We searched for the share of Zn replaced by Cd that brought the band gap of ZnTe (zinc blende) to 1.13 eV, within 0.05 eV, using LDA calculations in VASP 6.6.1. Only the settings 0, 25, 50, 75 and 100 % were accessible to the calculations.

Starting at 50 %, the calculation returned 0.84 eV.

The value was below the target. Since a single run gave no direction, we tried 100 % next, which gave 0.63 eV.

Since the last step had moved away from the target, the next run was at 25 %, on the opposite side. The result was 1.05 eV.

A linear estimate from the last two runs put the target at about 11 %, so we ran at 0 %, the closest setting available. It gave 1.29 eV.

Both 0 % and 25 % were run, and their results bracketed 1.13 eV without either falling inside the tolerance. The nearer one was 25 %, which gave 1.05 eV. Joining the two results by a straight line suggested that the target would be met at about 17 %.